Finding a crystal with a chosen bulk modulus among crystals of three elements

Among 10 crystals of three elements, the aim is to find one whose bulk modulus is 87.0 GPa, within 6.0 GPa. Each candidate is calculated in turn with PBEsol using GPAW. Earlier calculations provide the mean nearest-neighbour distance for all candidates, shown in the table.

| candidate | structure | mean nearest-neighbour distance (Å) |
|---|---|---|
| Al2CuIr | Heusler | 2.59 |
| Si3SnC4 | P3m1 | 1.91 |
| NaMnAs | P4/nmm | 2.66 |
| ScAgS2 | R-3m | 2.61 |
| Al2GaNi2 | P3m1 | 2.42 |
| Ga5InAs6 | P3m1 | 2.48 |
| Zn3CdO4 | Amm2 | 1.98 |
| CdSnO2 | I4mm | 2.16 |
| CaSn3Te4 | Pm-3m | 3.14 |
| In2CS | P3m1 | 2.27 |

Earlier results for crystals of three elements show that those with a larger mean nearest-neighbour distance mostly have a lower bulk modulus. This guides the choice of the next candidate.

1. First, In2CS is calculated. Its bulk modulus is 75.1 GPa.
2. Since the value is too low, the search turns to a smaller mean nearest-neighbour distance, choosing CdSnO2 (2.16 Å). It gives 86.9 GPa.

Since the value is within the tolerance, this crystal is the answer, and no further crystals need to be checked.